Search over share of O replaced by N for a wanted distance to the site's neighbours of ThHf2O6 (P-31m)

The aim was to find the share of O replaced by N at which the distance to the site's neighbours of ThHf2O6 (P-31m) reached 2.167 Å, within 0.004 Å. Calculations with PBEsol in the unnamed code were used to answer this. Calculations could be carried out only at 0, 2.78, 5.56 and 16.67 %.

Starting at 2.78 %, the calculated value was 2.226 Å. As the value exceeded the target and one run could not show the direction, a second run was made at 5.56 %. It returned 2.230 Å. The previous step moved away from the target, so the search turned to 0 %, on the other side. This gave 2.166 Å. This value was accepted as within the tolerance, which ended the search.